### Finding the biaxial strain in the (001) plane that gives Na2Li4HgPb (P4/mmm) a chosen mean nearest-neighbour distance

The biaxial strain in the (001) plane is varied for Na2Li4HgPb (P4/mmm). The aim is a mean nearest-neighbour distance of 3.002 Å, with a tolerance of 0.002 Å. VASP computes each run with PBEsol. We can run the calculation at -0.8, 0, +0.8 and +1.6 %, and at no other setting.

At 0 %, the first run yields 2.979 Å. The value so far is too low. We know that stretching a crystal usually moves its atoms apart. The next setting is therefore +1.6 %. It gives 3.002 Å. The target of 3.002 Å is met within the tolerance. The search stops here.